Finding a target change in volume per atom among gallium-doped crystals

We search 12 gallium-doped crystals for a change in volume per atom of -1.36 %, within 0.10 %, calculating one candidate at a time with CHGNet 0.3.0 in the chgnet package. The table lists the distance to the site's neighbours of every candidate, taken from earlier calculations.

```
candidate   crystal structure                      defect  mean distance to neighbours (Å)
SnSiO4                   P2_1  Ga-doped, cell of 24 atoms                             2.10
B4C                      R-3m  Ga-doped, cell of 60 atoms                             1.89
Si7Sn                   P-4m2  Ga-doped, cell of 32 atoms                             2.46
In2Cd3SnO8                 Cm  Ga-doped, cell of 28 atoms                             2.36
Mg3BN3               P6_3/mmc  Ga-doped, cell of 56 atoms                             1.76
MnCo2Si               Heusler  Ga-doped, cell of 32 atoms                             2.54
MnCd3S4                 I-42m  Ga-doped, cell of 32 atoms                             2.35
NiO                      R-3m  Ga-doped, cell of 28 atoms                             2.04
WB2                  P6_3/mmc  Ga-doped, cell of 48 atoms                             1.96
NiCu2                fluorite  Ga-doped, cell of 24 atoms                             2.36
Zn5HgTeS5                P3m1  Ga-doped, cell of 36 atoms                             2.34
HfMnO3                    R3c  Ga-doped, cell of 40 atoms                             2.10
```

For gallium-doped crystals, earlier results link a larger distance to the site's neighbours to a smaller change in volume per atom in most cases. We let this steer the search.

The first candidate is Ga-doped NiO. It gives 0.75 %. Too high. A larger distance to the site's neighbours should help, so we try Ga-doped In2Cd3SnO8 (2.36 Å) and get -2.64 %. Too low. A smaller distance to the site's neighbours should help, so we try Ga-doped SnSiO4 (2.10 Å) and get 1.17 %. The last two results, on a straight line, place the target at a distance to the site's neighbours near 2.27 Å. Ga-doped Zn5HgTeS5 lies closest with 2.34 Å and gives 0.33 %. We need a lower value, so we choose Ga-doped MnCd3S4, with a larger distance to the site's neighbours of 2.35 Å. Its result is -1.32 %. Ga-doped MnCd3S4 gives -1.32 %, which meets the target of -1.36 %.